From 11 point defects in crystals that contain yttrium, a crystal is to be identified whose substitution energy is 1.334 eV, within 0.100 eV. The substitution energy is obtained one candidate at a time from PBEsol calculations in VASP.

The values of distance to the site's neighbours from earlier calculations are collected in the following table.

```
candidate,crystal structure,defect,mean distance to neighbours (Å)
Y3TlC,Pm-3m,"In-doped, cell of 40 atoms",3.438
YSc2InN4,I4/mmm,"C-doped, cell of 32 atoms",2.331
YCo4B,P6/mmm,"Ca-doped, cell of 36 atoms",3.078
YSc2N3,P-3m1,"Al-doped, cell of 24 atoms",2.211
YRu3B2,P6/mmm,"Hf-doped, cell of 36 atoms",3.083
YIr2,cubic Laves,"Hf-doped, cell of 24 atoms",3.098
YScF6,Fm-3m,"Zr-doped, cell of 32 atoms",2.085
YAl3,P6_3/mmc,"Zn-doped, cell of 24 atoms",2.981
YRu2Si2,I4/mmm,"Sb-doped, cell of 25 atoms",2.546
YZnCuP2,P3m1,"Sr-doped, cell of 30 atoms",3.099
YIO,–,"N-doped, sheet, cell of 24 atoms",2.196
```

The choice is guided by earlier results for point defects in crystals that contain yttrium: where the distance to the site's neighbours is larger, the substitution energy mostly takes a smaller value.

Starting with Al-doped YSc2N3, the calculated substitution energy is 2.509 eV.

Since the value is too high, a candidate with a larger distance to the site's neighbours is chosen, namely Sb-doped YRu2Si2 (2.546 Å). The calculation gives 1.310 eV.

This crystal therefore satisfies the condition, and the search ends after two runs.